Using PBEsol in Quantum ESPRESSO, the strain along [0001] under uniaxial stress is varied until the phonon-limited electron mobility at 300 K across the stress of GaN (wurtzite) lies within 10 cm²/(V s) of 1605 cm²/(V s). Mobilities combine HSE06 bands (VASP) with GGA electron–phonon couplings (Quantum ESPRESSO). Only the settings -3.6, -2.4, -1.2 and 0 % were available for the runs.

The first run, at 0 %, gives 1661 cm²/(V s). Starting at the edge of the range produced a result that was too high. The search therefore continues on the one remaining side with −2.4 %, for which the calculation gives 1541 cm²/(V s). Drawing a straight line through the last two results puts the target at about −1.1 %. Of the available settings, −1.2 % is nearest, and it gives 1604 cm²/(V s). Here the target of 1605 cm²/(V s) is met within the tolerance, after three runs in total.